## Screening crystals that contain gallium for a particular elastic constant C12

One at a time, 14 crystals that contain gallium are examined with PET-OMAD-S in UPET to find a crystal whose elastic constant C12 comes to 104 GPa, within 6 GPa.

Earlier calculations provide the volume per atom of each candidate, as listed below.

```
candidate,volume per atom (Å³)
Li4Ga2CdPd (R3m),14.789
Sc2ZnGa (P4/mmm),18.006
SrGa2Pt3 (P6/mmm),18.029
Ga3BiP2 (I-4m2),23.427
Al2GaBN4 (P3m1),9.603
Ga2BP3 (P3m1),17.075
GaIn2N3 (P-3m1),11.533
GaInP2 (P3m1),22.750
Ga13Ge2 (R-3m),23.315
GaInSbP3 (P3m1),24.418
Ga3InAsN3 (P3m1),14.877
YGaBiN3 (P3m1),13.342
GaInB2N4 (P3m1),9.445
AlGa3PN3 (P3m1),13.165
```

The choice of candidates is guided by a trend seen in earlier results for crystals that contain gallium, in which a larger volume per atom is mostly accompanied by a lower elastic constant C12. The first calculation, for Li4Ga2CdPd, yields 38 GPa. Since the value is too low, the next candidate should have a smaller volume per atom. GaInB2N4, with 9.445 Å³, gives 200 GPa. Linear estimation gives a volume per atom of about 12.612 Å³ for the target. Among the candidates left, AlGa3PN3 lies nearest at 13.165 Å³, and its result is 108 GPa. That matches the target of 104 GPa, so this crystal is the one being looked for.